The question is which of 11 crystals that contain aluminium has a formation energy of -0.5424 eV/atom, within 0.0800 eV/atom. The formation energy is calculated with SevenNet-l3i5 in SevenNet, for one candidate at a time.

Below, the mean nearest-neighbour distance of each candidate is given. All values stem from earlier calculations.

```
candidate	structure	mean nearest-neighbour distance (Å)
AlGa3In2P6	P3m1	2.41
SrAl2SnO6	R32	1.98
Al5Ru	I4/mcm	2.57
Al2Cd4CuIr	R3m	2.66
AlGa5As6	P3m1	2.48
AlBiO3	R3c	1.99
Al4NiCu2Ir	Pmm2	2.52
Al3Cu2	P-3m1	2.48
Al8Co6CuPt	Pmmm	2.48
Al2CuAgO4	P-6m2	1.93
Zr2Al3C4	P6_3/mmc	2.12
```

Among crystals that contain aluminium, the mean nearest-neighbour distance and the formation energy mostly rise together. So a larger mean nearest-neighbour distance points to a higher formation energy. This guides the next choice.

First, Al5Ru is calculated. The result is -0.4089 eV/atom. Since this is too high, Al4NiCu2Ir is chosen next. Its mean nearest-neighbour distance, 2.52 Å, is smaller. It gives -0.5593 eV/atom. This is the crystal that was looked for. The search ends here.